Which of 8 crystals of space group I-4 has a minimum direct gap of 2.07 eV, within 0.07 eV? The minimum direct gap is calculated with WC in Quantum ESPRESSO 7.5, one candidate at a time. These values rest on structures relaxed earlier with PBEsol.

Each candidate's mean atomic mass is known beforehand:

| candidate | mean atomic mass (u) |
|---|---|
| LiGeBSe4 | 58.0 |
| In2HgS4 | 79.8 |
| In2HgTe4 | 134.4 |
| In2HgSe4 | 106.6 |
| LiGeBO4 | 22.1 |
| HgAl2Se4 | 81.5 |
| Ga2CdGeN4 | 47.6 |
| RbLaAu4O8 | 81.4 |

In previous results for crystals of space group I-4, the minimum direct gap is mostly smaller when the mean atomic mass is higher. That trend guides which candidate to try. The search begins with HgAl2Se4, whose minimum direct gap is 1.41 eV. The value falls short, so the next choice is LiGeBSe4, with a lower mean atomic mass of 58.0 u. It comes out at 2.11 eV. So this crystal meets the target 2.07 eV, and no further candidates need to be checked.